**Selection by effective hole mass among crystals of space group C2**

The task is to find which of 8 crystals of space group C2 has an effective hole mass of 3.13 mₑ, within 0.07 mₑ. The effective hole mass is calculated for one candidate at a time with LDA in CP2K. Structural relaxation was carried out separately, with PBE, before the present calculations. The table below lists the band gap of the candidates, taken from previous calculations.

| candidate | band gap (eV) |
|---|---|
| Sc4AlInN6 | 0.963 |
| GaInTeSe | 0.355 |
| YSc2Al2GaN6 | 1.099 |
| YScIn2N4 | 0.704 |
| Al2Ga3InAs6 | 0.305 |
| Si2SnCO8 | 2.757 |
| Sc4AlGaN6 | 0.662 |
| V2ZnO6 | 2.366 |

For crystals of space group C2, previous results indicate that the effective hole mass is mostly larger when the band gap is larger. This is used to order the candidates.

Starting with YSc2Al2GaN6, the result was 0.57 mₑ.

Too low. Following the rule of thumb, Si2SnCO8 was chosen next for its larger band gap of 2.757 eV, and it gave 3.13 mₑ.

The result matches the target of 3.13 mₑ, so this is the crystal that was looked for. The search took two runs.